Using Quantum ESPRESSO and PBEsol, the Grüneisen parameter of 10 crystals that contain palladium is calculated candidate by candidate until one reaches 1.67 within 0.04. Before starting, we collect the bulk modulus of each candidate from earlier calculations in a table.

| candidate | bulk modulus (GPa) |
|---|---|
| SrPd2 (cubic Laves) | 98 |
| CuPd (CsCl type) | 190 |
| YPd2Pb (Heusler) | 112 |
| ZrPd2 (I4/mmm) | 172 |
| Pd3Pb (Cu3Au type) | 161 |
| Pd3Sn (Cu3Au type) | 180 |
| AuPd3 (Cu3Au type) | 198 |
| CsRbPdC2 (P3m1) | 34 |
| PdGe2 (fluorite) | 116 |
| LiMgCdPd (F-43m) | 77 |

For crystals that contain palladium, a higher bulk modulus mostly goes with a larger Grüneisen parameter, as earlier results show. We use this to choose.

Starting with PdGe2, the calculation gives a Grüneisen parameter of 1.86. To bring the value down, SrPd2 is calculated (bulk modulus 98 GPa, lower): 1.78. By a straight line through the two latest results, the target lies near a bulk modulus of 73 GPa. Trying LiMgCdPd (77 GPa) gives 1.67. Since this crystal meets the target, the search is complete after three runs.